Calculations with r2SCAN in the unnamed code were used to find at which biaxial strain in the (001) plane the mean nearest-neighbour distance of Si4GeC3 (P-43m) came to 1.987 Å, within 0.001 Å. Only -1.6, -0.8, 0, +0.8 and +1.6 % were available as settings for the runs.

The first run, at +1.6 %, gave 2.007 Å. At this point the result was too high. It is known that stretching a crystal usually moves its atoms apart, so the search moved to 0 %. This gave 1.995 Å. A linear estimate from the last two runs put the target at about -1.07 %, so the next run was at -0.8 %, the closest setting available. It gave 1.987 Å. This met the target within the tolerance. In all, three runs were made.